Locating a crystal of specified ionisation energy among single layers

This entry seeks a crystal with an ionisation energy of 6.74 eV, within 0.10 eV, among 11 single layers. Each candidate is calculated in turn with PW91, using GPAW. Before these calculations, the structures were relaxed with PBEsol.

The table below lists the band gap for each candidate, taken from earlier calculations.

```
candidate	band gap (eV)
GeSnSeO3	2.02
MgCdCl4	4.29
InCl	2.77
CaMg2Cl6	5.59
TaReSe2S2	1.26
SnSO4	4.41
Bi2Sb2TeSe5	0.71
BiSb3S6	0.73
CaMg2I6	3.68
GeSnO4	2.94
GeSnSe4	0.25
```

The choice is guided by earlier results for single layers, in which a larger band gap is mostly accompanied by a higher ionisation energy. For GeSnSe4, the first candidate, the ionisation energy comes out at 5.77 eV. The result falls short of the target. The next candidate is therefore TaReSe2S2, whose band gap is larger at 1.26 eV, and it yields 5.47 eV. The value for TaReSe2S2 departs from the target rather than approaching it, so the band gap is only a partial guide. With the result below the target, GeSnO4 follows, having a band gap of 2.94 eV, which is larger. Its result is 8.47 eV. A linear estimate from the last two results places the target near a band gap of 1.97 eV. The closest remaining candidate is GeSnSeO3, at 2.02 eV, which yields 6.73 eV. The result falls within the tolerance of the target, so this is the crystal being sought.